The task is to find the pressure that brings the mean nearest-neighbour distance of W4Si3Ge5 (Imm2) to 2.594 Å, within 0.002 Å. Each run is a calculation with HISS+SOC in the unnamed plane-wave code. Only the settings 0, 5, 10 and 15 GPa can be computed. Values between them are not available.

The first run, at 0 GPa, gives 2.606 Å.

The current value is too high. We recall that pressure usually brings the atoms closer together. This points to 5 GPa as the next setting, and the calculation gives 2.593 Å.

This is within the tolerance. No further run is needed.

An interpolation between the runs places the exact value of 2.594 Å at about 4.62 GPa.